**Search for a target maximum zone-centre phonon frequency without LO shift among crystals of three elements**

We looked for a maximum zone-centre phonon frequency without LO shift of 725.16 cm⁻¹, within 20.00 cm⁻¹, among 14 crystals of three elements. One candidate at a time was calculated with PBEsol+D3(BJ) in SIESTA. The volume per atom of each candidate is known from earlier calculations and is listed below.

```
candidate  structure  volume per atom (Å³)
Mg5ZnTe6       P-31m                24.828
Al3As2P         Imm2                21.818
Al2PN           P3m1                14.775
MgGeN2           R3m                11.976
MgHgTe2        I-42d                33.149
In3Sb2As       I-4m2                31.882
ZnSnO2        P2_1/m                14.376
Ga2AsP          P3m1                21.133
Bi2Te2S         R-3m                29.411
Al5As2P3       I-4m2                21.173
CdSnO3           R32                12.904
Li3SbO4        P-43m                19.034
Al3P2N          P3m1                16.647
Ga3Sb2As       I-4m2                26.215
```

In earlier results for crystals of three elements, crystals whose volume per atom is larger mostly have a lower maximum zone-centre phonon frequency without LO shift. We rely on this trend when selecting candidates.

1. The first candidate was MgHgTe2, with a maximum zone-centre phonon frequency without LO shift of 281.85 cm⁻¹.
2. With the result below the target, we turned to Li3SbO4, whose volume per atom of 19.034 Å³ is smaller. It yielded 728.61 cm⁻¹.

It is therefore the crystal that was looked for. The search required two runs.